For CdTe (zinc blende), the share of Te replaced by Se is to be found at which the bulk modulus equals 43.5 GPa within 0.6 GPa. To this end, a series of calculations is performed in VASP 6.6.1 with PBEsol. Runs were possible at 0, 25, 50, 75 and 100 % only, and the discussion below is confined to these settings.

A first run is made at 50 %, yielding 46.6 GPa. This value is above the target, and a single run does not reveal in which direction the setting should change. A second calculation is therefore made at 100 %, giving 52.6 GPa.

A straight line through the last two results reaches the target at about 24 %. The nearest available setting is 25 %, which gives 43.9 GPa. This is sufficiently close to the target value of 43.5 GPa, and the search ends here.